Among 10 crystals that contain zinc, one with a formation energy of -0.888 eV/atom (tolerance 0.070 eV/atom) is wanted. Candidates are calculated singly with MACE-MPA-0 in MACE.

Earlier calculations give the following values of mean nearest-neighbour distance for the candidates.

| candidate | structure | mean nearest-neighbour distance (Å) |
|---|---|---|
| Mg3ZnO4 | Pmmm | 2.1276 |
| Mg6ZnSnSe8 | C2/m | 2.7531 |
| Zn3Be2Se4S | R3m | 2.3187 |
| Zn2CdTeS2 | Imm2 | 2.4654 |
| ZnCdSi4O10 | Amm2 | 1.7525 |
| CaZnS2 | Pmmn | 2.5946 |
| MgZnO2 | Fd-3m | 2.1352 |
| Sc2ZnGeO6 | I4/m | 1.9340 |
| Zn3PbS4 | R3m | 2.4153 |
| LaZnRu2 | P6_3/mmc | 2.7598 |

For crystals that contain zinc, earlier results link a larger mean nearest-neighbour distance to a higher formation energy in most cases. This trend guides which candidate is tried next. The search begins with Zn2CdTeS2, whose formation energy is -0.614 eV/atom. Since the value is too high, we choose Zn3Be2Se4S, whose mean nearest-neighbour distance is smaller at 2.3187 Å. The result is -0.721 eV/atom. From a linear estimate, the target lies at a mean nearest-neighbour distance of about 2.0897 Å. Among the candidates left, Mg3ZnO4 is closest with 2.1276 Å, giving -2.486 eV/atom. The result is below the target. We move to a larger mean nearest-neighbour distance and try MgZnO2 (2.1352 Å), which gives -2.134 eV/atom. No untried candidate has a mean nearest-neighbour distance between 2.1352 Å and 2.3187 Å, which is where the results and the search rule place the wanted crystal. The search therefore stops after four runs. Of all results, the one for Zn3Be2Se4S came closest, at -0.721 eV/atom.